A melting point of 2453.86 K, within 20.00 K, was sought for YSe (rock salt) by varying the pressure. All runs were performed with PBEsol in VASP. Melting points come from a machine-learned potential, with a correction to PBEsol. Runs are restricted to the settings 0, 1, 2 and 3 GPa.

Initially, a value of 2305.42 K was obtained at 0 GPa. Since the first run, at the outermost setting, gave too low a value, only one direction was left open. Accordingly, 1 GPa was examined next, and 2445.42 K was obtained. This result is within the tolerance, so the search was concluded.